The aim is to find the thickness of a film with (110) faces at which the density of states near the Fermi level of TiN (rock salt) reaches 0.409 states/eV per atom, within 0.009 states/eV per atom. Calculations with rev-vdW-DF2 in VASP 6.6.1 are used to answer this. The calculations start from structures that had previously been relaxed with PBEsol. Runs can be performed at 4.5, 6, 7.4 and 8.9 Å, and at no settings in between.

We start at 7.4 Å, where the calculation yields 0.535 states/eV per atom.
The value is above the target. Since one run alone does not indicate the direction, a second calculation follows at 6 Å, yielding 0.543 states/eV per atom.
Since the change was in the wrong direction, the next calculation goes to the other side, to 8.9 Å, and gives 0.411 states/eV per atom.
The value is close enough to the target, and the search ends after three runs.